Adjusting share of P replaced by N to reach a target Poisson's ratio in ZrP (rock salt)

For ZrP (rock salt), the share of P replaced by N is varied until the Poisson's ratio comes to 0.2808 within 0.0020, with each run calculated by PET-OMAD-S in UPET 0.3.1. At present, the calculations can be carried out at 0, 25, 75 and 100 % only.

Starting at 100 %, the calculation gives 0.2645. Too low at the extreme setting means the remaining settings are all on one side. The next run uses 75 % and returns 0.2810. With this result inside the tolerance, no further runs are needed. For exactly 0.2808, the interpolated setting is about 75.3 %.